**Dependence of the minimum direct gap of Zr3Ge3N8 (R3) on biaxial strain in the (0001) plane**

This experiment determines, with PBE in GPAW, the biaxial strain in the (0001) plane at which Zr3Ge3N8 (R3) has a minimum direct gap within 0.01 eV of 1.21 eV. Calculations can be carried out at the following settings only: 0, +0.8, +1.6 and +2.4 %.

First setting: +2.4 %. Result: 1.15 eV. Since the result at the extreme setting was already too low, the search continues on the one remaining side with +1.6 %, which gives 1.19 eV.

The step went in the right direction but not far enough, so the next run is at +0.8 %, further on. It gives 1.24 eV. At this point the search stops without success. The results for the adjacent settings +0.8 % and +1.6 % lie on either side of the target of 1.21 eV, but neither is within the tolerance. Setting +1.6 % is the closer, with 1.19 eV. Drawing a straight line between the two results gives about +1.28 % for the target.